Among 12 crystals that contain indium, one is sought whose formation energy lies within 0.1000 eV/atom of -2.8293 eV/atom. Each candidate is calculated in turn with r2SCAN+D3(BJ)-ATM in the unnamed code. The mean nearest-neighbour distance of each candidate is known from earlier calculations and is listed below.

```
candidate,mean nearest-neighbour distance (Å)
GaInF6 (R-3),1.9114
YGa6InN8 (C2/m),2.0667
In2PN (P-4m2),2.2949
In3BiTe5Se (Cm),2.8825
Al2Ga2InN5 (Imm2),1.9413
Al2GaIn2N5 (R3m),1.9421
GaIn3O6 (R32),2.0736
Sc3InO6 (R-3),2.0662
InAgTeO (P3m1),2.3723
In2Cd3Ag3 (Fmmm),3.0215
GaIn3Se4 (Cm),2.5709
AlInO3 (R3c),1.9257
```

Among crystals that contain indium, earlier calculations indicate that a larger mean nearest-neighbour distance usually goes with a higher formation energy, and the search is guided accordingly.

Candidate 1: In2PN. Result: -0.0834 eV/atom. Above target. Next: AlInO3, smaller mean nearest-neighbour distance (1.9257 Å). Result: -2.5572 eV/atom. The result exceeds the target. The next candidate therefore has a smaller mean nearest-neighbour distance: GaInF6 (1.9114 Å), which gives -2.8708 eV/atom. The search stops at GaInF6, whose result of -2.8708 eV/atom meets the target. Total: three runs.